# Searching among crystals of space group Cmmm for a wanted minimum direct gap

Which of 8 crystals of space group Cmmm has a minimum direct gap of 2.96 eV, within 0.10 eV? To find out, the minimum direct gap is calculated for one candidate at a time with vdW-DF-cx in SIESTA. It should be kept in mind that the geometries come from a prior relaxation with PBE. The mean atomic mass is already known for every candidate, and the table below lists it.

| candidate | mean atomic mass (u) |
|---|---|
| Ta2O5 | 63.13 |
| YSc2Al3O9 | 26.92 |
| Sc5InN6 | 35.30 |
| Ba2SrHf3O9 | 69.45 |
| La3TaO7 | 64.52 |
| GeSnO4 | 42.56 |
| Y3TaO7 | 50.88 |
| Lu3TaO7 | 74.35 |

Since earlier results for crystals of space group Cmmm show that a higher mean atomic mass mostly goes with a larger minimum direct gap, the mean atomic mass of each candidate serves as a guide in choosing which one to try.

We start with GeSnO4, for which the calculation gives 0.42 eV.

Being below the target, the result points toward a higher mean atomic mass, so we calculate Lu3TaO7 (74.35 u) and find 3.02 eV.

Because this result meets the target of 2.96 eV within the tolerance, this crystal is the one the search was after.